**Controlling the volume per atom of TiSiC2 (Cm) by pressure**

For TiSiC2 (Cm), we seek the pressure at which the volume per atom comes to 11.687 Å³ within 0.020 Å³, using r2SCAN calculations in the unnamed code. Calculations are available only at 0, 1.5, 3 and 6 GPa, so the answer must be chosen from these settings.

In the first run, at 6 GPa, the value obtained is 11.355 Å³. The value so far is too low. Since pressure lowers the volume per atom, the next run uses 1.5 GPa, which gives 11.606 Å³. A linear estimate from the last two results puts the target at about 0.0 GPa, so the run is made at 0 GPa, the closest setting available, and gives 11.696 Å³. With this result inside the tolerance, the search stops.